Matching a required mean nearest-neighbour distance within crystals that contain lutetium

There are 10 crystals that contain lutetium to choose from, and the goal is a mean nearest-neighbour distance of 2.0882 Å within 0.0300 Å. Candidates are calculated in turn with LDA in VASP. Every candidate has a known mean atomic mass, shown in the following table.

| candidate | mean atomic mass (u) |
|---|---|
| LuScO3 (P3m1) | 53.58 |
| LuCu4Pt (F-43m) | 104.04 |
| LaLu3N4 (Pm-3m) | 89.98 |
| Lu2ScNb (Pmm2) | 121.95 |
| Lu2AlGaO6 (R3) | 54.26 |
| LuTaO4 (I-4m2) | 69.99 |
| La2LuAlO6 (R-3) | 57.58 |
| LuNi2B2C (I4/mmm) | 54.33 |
| Lu2FeNi3B4C2 (C222) | 54.09 |
| La2LuYO6 (Pm) | 63.77 |

For crystals that contain lutetium, earlier results link a higher mean atomic mass to a larger mean nearest-neighbour distance in most cases. This is used to pick the next candidate. Starting with LaLu3N4, the calculated mean nearest-neighbour distance is 2.4126 Å. The last result lies above the target. Going to a lower mean atomic mass, the choice is La2LuYO6 with 63.77 u, giving 2.2287 Å. That is too high, so the next pick has a lower mean atomic mass: LuNi2B2C, with 54.33 u. It gives 1.8188 Å. Drawing a straight line through the last two results gives a mean atomic mass of roughly 60.53 u. The closest remaining match is La2LuAlO6 at 57.58 u, with a result of 2.0206 Å. The closest we got was 2.0206 Å for La2LuAlO6. Based on the computed values and the rule the search followed, the mean atomic mass we are looking for should lie between 57.58 u and 63.77 u. There is no untried candidate in that range, so the search stops here.